Candidate by candidate, r2SCAN calculations in VASP 6.6.1 test 15 crystals of space group P1 that contain phosphorus for a formation energy within 0.0500 eV/atom of -0.2830 eV/atom. For each candidate, the table lists the mean atomic mass, which is known beforehand.

```
candidate      mean atomic mass (u)
Al2In2As3P                     67.4
Hg2GeSnAsP3                    95.0
Al2In4SbAs3P2                  76.8
Ga6In6Sb9As2P                  99.3
AlGa7In4As6P6                  67.1
Nb4As3P                        78.4
Al3Ga3As4P2                    54.3
Al5InSbAs3P2                   54.9
Be2SiGeAs3P                    46.8
Al2Ga4AsP5                     46.9
AlIn3P2O10                     37.1
Cs3P2Br4Cl5                    68.4
Hg2GeSnAs3P                   106.0
Al3Ga5P4N4                     38.1
Hg2GeSnSb3P                   123.6
```

The search draws on a trend in earlier results for crystals of space group P1 that contain phosphorus. Those with a higher mean atomic mass mostly show a higher formation energy. Al2In4SbAs3P2 goes first, with a formation energy of -0.4191 eV/atom. To raise the value, we try Nb4As3P, with a mean atomic mass of 78.4 u, which is higher. It returns -0.8674 eV/atom. Nb4As3P goes the wrong way, which shows that the mean atomic mass alone does not decide the outcome. We carry on. Since the value lies below the target, we choose Ga6In6Sb9As2P for its higher mean atomic mass, 99.3 u. Its result is -0.2540 eV/atom. That matches the target of -0.2830 eV/atom, and the search ends after three runs.